Tuning the mean nearest-neighbour distance of AlBSb2 (R3m) by varying the biaxial strain in the (0001) plane

For AlBSb2 (R3m), find the biaxial strain in the (0001) plane that gives a mean nearest-neighbour distance of 2.4036 Å, within 0.0009 Å. Method PBEsol, program VASP. Runs are possible only at 0, +0.75, +1.5 and +2.25 %.

The first setting, 0 %, gives 2.3858 Å. The value is too low. Since stretching a crystal usually moves its atoms apart, the next setting is +1.5 %, which gives 2.3979 Å. The last two points, joined by a straight line, give about +2.21 %. Closest available is +2.25 %, giving 2.4041 Å. This lies within tolerance. No further runs are needed.